# Finding the biaxial strain in the (111) plane at which SiC (zinc blende) reaches a target birefringence

Our aim is to find the biaxial strain in the (111) plane at which SiC (zinc blende) has a birefringence of 0.017, within 0.001. To this end we carry out a series of PBE+D3(BJ) calculations in VASP 6.6.1. We should keep in mind that runs are possible only at -1.5, -1, -0.5 and 0 %.

At 0 %, the first calculation gives a value of 0.000.

The first run was made at one end of the range of settings, and its value came out too low. Only settings on one side of it are left to try, so we turn next to -1 %, which gives 0.017. Since this is within the tolerance of the target, the search ends at this point.